# Determination of the biaxial strain in the (001) plane at which Ga2AsP (P-4m2) attains a target volume per atom

The aim was to find the biaxial strain in the (001) plane for which the volume per atom of Ga2AsP (P-4m2) equals 22.73 Å³ to within 0.03 Å³. To this end, SevenNet-l3i5 calculations were run with SevenNet 0.13.0. For this search, computations are limited to the settings 0, +1, +2 and +3 %.

The search was started at +1 %. The result was 22.32 Å³. A value that is too low has been obtained up to this point. Since stretching a crystal usually gives it more volume, the setting +3 % is selected next, and the result is 22.72 Å³. This lies within the tolerance, and the search is ended.